## Locating the biaxial strain in the (010) plane at which PdPt3Si3Ge (Pm) attains a prescribed density

This section follows a search for the biaxial strain in the (010) plane that gives PdPt3Si3Ge (Pm) a density of 11.259 g/cm³, within 0.007 g/cm³, the density being calculated with rev-vdW-DF2 in CP2K. Only the settings -0.5, 0, +0.5 and +1 % are open to calculation, which means that the value in question has to be located within this fixed set.

Starting at 0 %, one obtains 11.212 g/cm³. It is known that stretching a crystal usually lowers its density. With the current value too low, this fixes the side on which the search must continue, and the run with -0.5 % returned 11.260 g/cm³. This meets the target 11.259 g/cm³ within the tolerance, which concludes the search after two runs.